This section searches 9 crystals that contain lanthanum for one with a Young's modulus of 113 GPa, within 5 GPa, calculating one candidate at a time with PET-OMat-S in UPET. For each candidate, earlier calculations provide the mean nearest-neighbour distance:

```
candidate    structure  mean nearest-neighbour distance (Å)
LaFe5           P6/mmm                                2.573
La4Se3            R-3m                                3.034
La2TiFeO6        Fm-3m                                2.107
La3Mg3GaTl2        P-6                                3.081
LaTiGa4         P6/mmm                                2.723
LaFeRu2O6           R3                                2.065
La2MoO6          P-31m                                2.060
LaGdB8C4        I4/mmm                                1.773
LaEuAl8           Cmmm                                2.756
```

Earlier results for crystals that contain lanthanum show that those with a larger mean nearest-neighbour distance mostly have a lower Young's modulus. This guides the choice of candidates. For LaFeRu2O6, the first candidate, the result is 122 GPa. Since the result is too high, the next candidate has a larger mean nearest-neighbour distance. La2TiFeO6, with 2.107 Å, gives 192 GPa. Against the rule of thumb, La2TiFeO6 moved the result away from the target. Clearly the mean nearest-neighbour distance is not the only factor, and the search goes on. With the value above the target, LaEuAl8 is tried next for its larger mean nearest-neighbour distance of 2.756 Å. The result is 70 GPa. The last two results, joined by a straight line, point to a mean nearest-neighbour distance of about 2.527 Å. Taking LaFe5 (2.573 Å), the closest remaining, gives 114 GPa. That is close enough to 113 GPa, so the search stops after four runs.